We look for the biaxial strain in the (001) plane at which Al2GaInAs3P (Pm) has a minimum direct gap of 1.209 eV (to within 0.002 eV), using RPBE in GPAW. Structural relaxation was done separately, with PBEsol. Runs can be performed at 0, +0.5, +1 and +1.5 %, but not at any intermediate setting.

We start at 0 %, which gives 1.215 eV. Starting from an extreme setting, the first result came out too high. This leaves the settings on one side only, and the next run, with +1 %, yields 1.187 eV.

The target lies between the results at 0 % and +1 %, so we try +0.5 % in between, which gives 1.205 eV. The target of 1.209 eV lies between the results for 0 % and +0.5 %, which are neighbouring settings, but neither is within the tolerance. The closest is +0.5 %, with 1.205 eV. A straight line between the two results reaches the target at about +0.30 %.